Searching crystals of two elements for a set band gap

Of 10 crystals of two elements, we looked for one with a band gap of 4.703 eV to within 0.200 eV, calculating the band gap with MS1 in VASP 6.6.1 for one candidate at a time. The table below lists the mean nearest-neighbour distance of each candidate from earlier calculations.

```
candidate,mean nearest-neighbour distance (Å)
In2Se3 (C2/m),2.63
InP (zinc blende),2.57
BaSi2 (CdI2 type),2.74
Al2Ru (Fddd),2.57
MnCo (CsCl type),2.45
NaN3 (R-3m),1.51
ZrAs (NiAs type),2.75
AlN (wurtzite),1.89
MgS (NiAs type),2.61
ZrO2 (P4_2/nmc),2.07
```

In earlier results for crystals of two elements, the band gap was mostly smaller when the mean nearest-neighbour distance was larger. The candidates were chosen with this in mind.

First, Al2Ru was calculated and gave 0.188 eV.

The value fell short of the target, so we moved to a smaller mean nearest-neighbour distance and took AlN (1.89 Å), which gave 4.814 eV.

That matched the target of 4.703 eV, so the search stopped after two runs.